The aim is to find, among 11 films with (010) faces, one with a surface energy of 1.3 J/m², within 0.1 J/m². Candidates are calculated one by one with PET-OMAD-S+D3(BJ) in UPET. Earlier calculations give the mean nearest-neighbour distance of each candidate:

| candidate | crystal structure | film | mean nearest-neighbour distance (Å) |
|---|---|---|---|
| Ga3InN4(010) | Cm | 8.2 Å | 1.9225 |
| Cs2HfS3(010) | P2_1/m | 7.7 Å | 2.6746 |
| ZnGeN2(010) | P2_1/c | 6.4 Å | 1.8360 |
| Bi3SbTe4Se2(010) | Cm | 8.6 Å | 2.8024 |
| ScAlIn2N4(010) | Cm | 6.8 Å | 1.9510 |
| Zn5TeSeS3(010) | Imm2 | 7.9 Å | 2.3200 |
| Al2GaInN4(010) | Cm | 8.1 Å | 1.8871 |
| Ta3N5(010) | Cmcm | 10.2 Å | 1.9512 |
| Mg3ZnO4(010) | C2/m | 6.0 Å | 1.9974 |
| YNbO4(010) | C2/c | 11.1 Å | 1.9257 |
| Al2InP3(010) | Imm2 | 17.8 Å | 2.3636 |

Among films with (010) faces, a larger mean nearest-neighbour distance mostly goes with a lower surface energy, according to earlier results. The search uses this. First calculated: ZnGeN2(010), at 1.7 J/m². Since the value is above the target, a candidate with a larger mean nearest-neighbour distance follows: Mg3ZnO4(010), at 1.9974 Å. Result: 2.6 J/m². Contrary to the rule of thumb, Mg3ZnO4(010) is further from the target than the previous candidate. The mean nearest-neighbour distance is not the only factor. To bring the value down, Cs2HfS3(010) is taken next, with a larger mean nearest-neighbour distance of 2.6746 Å. It gives 0.4 J/m². Linear estimate: mean nearest-neighbour distance about 2.3976 Å. Nearest remaining candidate: Al2InP3(010), at 2.3636 Å. Result: 1.3 J/m². This crystal meets the criterion, so no further candidates are checked.